At which biaxial strain in the (001) plane does the volume per atom of Cs2BrCl (P4/mmm) reach 37.72 Å³, within 0.20 Å³? Calculations with PBEsol in Quantum ESPRESSO 7.5 answer this. The data set covers -3, -1.5, 0, +1.5 and +3 % and no other settings.

The first run, at 0 %, gives 35.91 Å³.

The last value was too low. It is known that stretching a crystal usually gives it more volume. The next run therefore uses +3 %, and the result is 37.62 Å³.

This is close enough to 37.72 Å³. The search is complete.